This entry identifies which of 9 crystals that contain iodine has an elastic constant C12 of 5.0 GPa, within 0.8 GPa. It calculates the elastic constant C12 for one candidate at a time with MACE-MPA-0 in MACE. Earlier calculations provide the mean nearest-neighbour distance of every candidate. The table shows these values.

\begin{tabular}{lrr}
\hline
candidate & structure & mean nearest-neighbour distance (Å) \\
\hline
LiI & rock salt & 3.0256 \\
Cs2AuBiI6 & P4/mmm & 3.2645 \\
LiCrAsI & P3m1 & 2.6958 \\
CaZrPI & R3m & 2.7825 \\
Ag6IClO2 & P4/mmm & 2.4559 \\
RbIO4 & F-43m & 2.0796 \\
CsRbI2 & R-3m & 3.7735 \\
Cs2HfI6 & Fm-3m & 3.1740 \\
Cs2TeI6 & Fm-3m & 3.2750 \\
\hline
\end{tabular}

In earlier results for crystals that contain iodine, the elastic constant C12 is mostly lower when the mean nearest-neighbour distance is larger. The candidates are chosen with this in mind.

1. The search starts with CaZrPI, whose elastic constant C12 comes out at 16.4 GPa.
2. The value is too high, so Cs2HfI6, with a larger mean nearest-neighbour distance of 3.1740 Å, comes next and gives 5.1 GPa.

The crystal therefore fits the target, which ends the search.